### Dependence of the minimum direct gap of HfSi2GeO8 (Imm2) on biaxial strain in the (001) plane

At what biaxial strain in the (001) plane does HfSi2GeO8 (Imm2) have a minimum direct gap of 5.04 eV, within 0.01 eV? Calculations with GLLB-SC in GPAW answer this. All structures were first relaxed with PBEsol. Of all possible settings, only -2, -1, 0, +1 and +2 % are covered by calculations.

At 0 %, the starting point, the result is 5.10 eV. This is too high. A single run does not show which way to go, so a second run is made at +2 %. It gives 5.00 eV. A straight line through the last two runs reaches the target at about +1.2 %. The nearest available setting is +1 %, which gives 5.05 eV. The search is complete after three runs, since the result lies within the tolerance.

For reference, the runs appear here in the order in which they were made.

```json
[
  {"strain (%)": 0, "minimum direct gap (eV)": 5.10},
  {"strain (%)": 2, "minimum direct gap (eV)": 5.00},
  {"strain (%)": 1, "minimum direct gap (eV)": 5.05}
]
```